The density of KNaCl2 (P4/mmm) should come to 1.907 g/cm³ (tolerance 0.030 g/cm³). The share of Cl replaced by H is varied, and each setting is calculated with PBEsol in GPAW 26.7.0. Calculations are limited to 0, 25, 50, 75 and 100 %.

First run at 100 %: 1.475 g/cm³. With the first run at the end of the range and the result too low, the search can only go one way. 75 % comes next and gives 1.564 g/cm³. Right direction, too short a step. The next run at 25 % gives 1.919 g/cm³. That is within the tolerance of the target, so the search stops here.